## TeSO6 (R-3): minimum direct gap against pressure

Question: at which pressure does the minimum direct gap of TeSO6 (R-3) reach 1.595 eV, within 0.009 eV? We answer this with TPSS calculations in VASP. Runs can be done at 0, 1.5, 3 and 4.5 GPa and nowhere else. Any answer has to come from one of these settings.

We start at 4.5 GPa. The result is 1.650 eV. The opening run used one end of the settings. Its value is above what we want. Only the settings on one side can help now. With 3 GPa, the result is 1.596 eV. The result falls within the tolerance. The search is done, with two runs in total.